**The elastic constant C11 of crystals that contain tantalum and the search for a target value**

Here 9 crystals that contain tantalum are screened for an elastic constant C11 of 172.3 GPa, within 2.0 GPa. The elastic constant C11 of each candidate is computed separately with PBE+D3(BJ) in the unnamed plane-wave code.

Earlier calculations provide the volume per atom of the candidates. The following table summarises them.

| candidate | volume per atom (Å³) |
|---|---|
| TaWS4 (P-3m1) | 18.12 |
| TaWSe3S (P3m1) | 19.93 |
| Ta2Mo2TeSe7 (P3m1) | 21.08 |
| TaSe2 (CdI2 type) | 20.99 |
| TaWSeS3 (P3m1) | 18.68 |
| TaMoTe2Se2 (P-6m2) | 22.39 |
| TiTaSe4 (P-6m2) | 20.64 |
| Ta2W2O11 (R-3m) | 15.82 |
| Ta3NbSeS7 (P3m1) | 18.71 |

Within crystals that contain tantalum, earlier results show a trend. Those whose volume per atom is larger mostly have an elastic constant C11 that is lower. This trend guides which candidate is taken next.

The search starts with Ta3NbSeS7, which gives 195.4 GPa. Since the result lies above the target, a crystal with a larger volume per atom is taken next: TaWSe3S, at 19.93 Å³, which gives 188.2 GPa. The result is above the target. The next candidate, TiTaSe4, has a larger volume per atom of 20.64 Å³ and gives 151.3 GPa. The three runs did not yield a crystal that meets the target of 172.3 GPa. On the basis of the results and the search rule, such a crystal would have a volume per atom between 19.93 Å³ and 20.64 Å³. There is no remaining candidate in that range. The closest value obtained was 188.2 GPa, for TaWSe3S.